Finding the right electron affinity among films with (100) faces that contain oxygen

Which of these 12 films with (100) faces that contain oxygen has an electron affinity of 4.387 eV, give or take 0.080 eV? We work through them one by one with PBE runs in CP2K. For a start, here is the band gap of each candidate from earlier calculations.

| candidate | crystal structure | film | band gap (eV) |
|---|---|---|---|
| Sr2ZrTiO6(100) | I4/m | 8.5 Å | 2.9 |
| CaTa2O6(100) | P4_2/mnm | 7.4 Å | 3.3 |
| ZrO2(100) | Pca2_1 | 10.6 Å | 3.8 |
| AlGaTeO6(100) | P-42_1m | 4.6 Å | 1.7 |
| NbVO5(100) | Pmn2_1 | 9.3 Å | 1.6 |
| NbNO(100) | I4_1md | 3.9 Å | 1.8 |
| LaTaSi2O8(100) | I-4m2 | 6.9 Å | 3.0 |
| Nb2O5(100) | C2/m | 13.0 Å | 1.5 |
| Zr3S2O4(100) | – | 8 Å, S at the surface | 1.4 |
| MgTa2O6(100) | P4_2/mnm | 7.2 Å | 3.2 |
| Lu2Si3N4O3(100) | P-42_1m | 3.8 Å | 2.5 |
| MgZnO2(100) | Pmn2_1 | 5.0 Å | 2.2 |

Among films with (100) faces that contain oxygen, a larger band gap mostly goes with a smaller electron affinity in earlier results. We use that to guide the choice.

1. Starting with MgTa2O6(100): 4.896 eV.
2. Since the value exceeds the target, the next candidate is ZrO2(100), whose band gap is larger at 3.8 eV. Its result is 3.242 eV.
3. A straight line through the last two results puts the target at a band gap of about 3.4 eV. Of those left, CaTa2O6(100) (3.3 eV) is closest, and it gives 4.333 eV.

That matches 4.387 eV within the tolerance, so this is our crystal.